The goal is to find the thickness of a film with (100) faces at which the work function of InSb (I-4m2) comes to 4.34 eV, give or take 0.01 eV. The tool for this is LDA, run in SIESTA. The calculations could be run only at 8.7, 11.6, 14.5 and 17.4 Å.

The search begins at 8.7 Å, which gives 4.60 eV.

The first result, from an end of the range, was too high. All remaining settings lie on one side of it. The next choice is 14.5 Å. That run returns 4.39 eV.

Right direction, not far enough. The search continues at 17.4 Å, which yields 4.34 eV.

That counts as a match for 4.34 eV. The search stops after three runs.